Strain along [1-100] under uniaxial stress needed to reach a target volume per atom in InN (wurtzite)

For InN (wurtzite), the question is which strain along [1-100] under uniaxial stress gives a volume per atom of 15.309 Å³, within 0.006 Å³. Calculations with LDA, run in CP2K 2026.2, are used to answer it. The data set covers the settings -0.75, 0, +0.75 and +1.5 % and no others.

The search starts at 0 %, and the value there is 15.270 Å³. The value so far is too low. Since stretching a crystal usually gives it more volume, the next setting to try is +0.75 %, which gives 15.310 Å³. This is within the tolerance, so the search ends here.